Among 9 films that contain silicon, we look for an ionisation energy of 6.694 eV within 0.100 eV, computing each candidate with HSE06@PBE in GPAW 26.7.0. A relaxation with PBEsol precedes these calculations and fixes the structures.

For each candidate, the band gap is known from earlier calculations. The table lists these values.

| candidate | crystal structure | film | band gap (eV) |
|---|---|---|---|
| NaSi2N3(110) | Cmc2_1 | 4.8 Å | 3.92 |
| ZrSiC2(11-20) | P6_3mc | 5.0 Å | 0.82 |
| SiO2(001) | P4_12_12 | 8.7 Å | 5.49 |
| Si3N4(0001) | P6_3/m | 4.4 Å | 2.66 |
| ZrSiN2F2(010) | – | 7 Å, F at the surface | 4.07 |
| Si2CN4(010) | P2_1/m | 6.9 Å | 2.17 |
| SiGeO4(001) | P-42_1m | 11.2 Å | 2.89 |
| Si3Ge(010) | Imm2 | 12.8 Å, H-capped | 1.15 |
| SiGe(110) | zinc blende | 7.9 Å, H-capped | 1.84 |

For films that contain silicon, earlier results link a larger band gap with a higher ionisation energy in most cases. The next choice relies on this.

The first candidate is SiGeO4(001), and its ionisation energy comes out as 7.798 eV. To lower the result, we pick SiGe(110), whose band gap is smaller at 1.84 eV. The calculation gives 4.904 eV. From a linear estimate through the last two points, the target lies at a band gap of about 2.49 eV. Si3N4(0001), at 2.66 eV, comes closest and returns 6.737 eV. The value meets the target of 6.694 eV within the tolerance, so this crystal is the one we want.